At which share of As replaced by P does the band gap of AlInAs2 (Cm) come to 1.90 eV, to within 0.01 eV? This question is addressed through r2SCAN calculations carried out in VASP. It should be noted that results can be obtained only at 0, 16.7, 50, 83.3 and 100 %.

The initial run was made at 50 % and produced 1.60 eV. This value is too low, and a single run does not show in which direction to proceed. A second run was therefore made at 0 %, giving 1.13 eV.

On a straight-line estimate through the last two results, the target lies at about 82 %. The next run was therefore made at 83.3 %, the nearest possible setting, and gave 1.90 eV. The search is therefore complete, having required three runs in total.